Selecting from crystals of four elements by target minimum direct gap

Target: a minimum direct gap of 3.22 eV, within 0.10 eV, among 12 crystals of four elements. Each candidate is calculated in turn using rVV10 in VASP.

The mean nearest-neighbour distance of each candidate, from earlier calculations, is listed below.

| candidate | structure | mean nearest-neighbour distance (Å) |
|---|---|---|
| ScPbAsI2 | P-6m2 | 3.021 |
| ScGeSb3S7 | P3m1 | 2.683 |
| Pt3SnSe4S4 | P2/m | 2.527 |
| Ba2NbBiO6 | Pmm2 | 2.158 |
| MgGeSn2O4 | Pm | 2.070 |
| AlB3As2N2 | Pmm2 | 1.640 |
| AlGa2B2N5 | Imm2 | 1.708 |
| Ge4Te2SeS | Pm | 2.614 |
| H4SeCN2 | P-42_1m | 1.173 |
| AlGaIn2S4 | I-42m | 2.499 |
| ZrSnSeS3 | P3m1 | 2.629 |
| HfSnN2F2 | P-4m2 | 2.151 |

The choice is guided by earlier results for crystals of four elements: where the mean nearest-neighbour distance is larger, the minimum direct gap is mostly smaller. The search starts with AlB3As2N2, which gives 1.02 eV. Below target. Next is H4SeCN2, whose mean nearest-neighbour distance is smaller, at 1.173 Å. It returns 3.25 eV. This crystal is the one sought, and the search ends.